Here's the question. We have 11 crystals of space group Pmm2. Which one has a volume per atom of 11.81 Å³, within 0.70 Å³? We calculate the volume per atom with PBE in GPAW, one candidate at a time.

The table lists the mean atomic mass for each candidate. We have those numbers already.

```
candidate  mean atomic mass (u)
SiSn2Pb                     118
BSi2N                        20
BaTiTe2H2                    74
SrCaTi2O6                    32
Ge4Te2SeS                    82
SiSnPbC                      92
GeHClO                       31
CdHgSeS                     106
TiVGe2                       61
LaCoTeO2                     71
VWN2                         66
```

We look at earlier results for crystals of space group Pmm2. Those with a higher mean atomic mass mostly show a larger volume per atom. So we choose with that in mind. Let's begin with Ge4Te2SeS. We get 25.00 Å³. Above target. Next is GeHClO, whose mean atomic mass is lower, at 31 u. We get 16.08 Å³. The value is too high, so we move to a lower mean atomic mass. We take BSi2N (20 u) and get 11.13 Å³. So this is the crystal we were looking for.